**Setting the volume per atom of YSc2InN4 (I-4m2) through the strain along [110] under uniaxial stress**

Goal: the strain along [110] under uniaxial stress at which YSc2InN4 (I-4m2) has a volume per atom of 12.73 Å³, within 0.01 Å³. Calculations with PET-OMat-S in UPET. Runs are possible only at -3, -2, -1 and 0 %.

The first setting, 0 %, gives 12.76 Å³. Stretching a crystal usually gives it more volume. With the value too high, this points to -2 %, which gives 12.62 Å³. Target between -2 % and 0 %, so a run at -1 %: 12.69 Å³. The search ends with no setting in tolerance. The results for the neighbouring settings -1 % and 0 % bracket the target of 12.73 Å³. 0 % comes closest, at 12.76 Å³. Interpolating linearly between them gives about -0.4 %.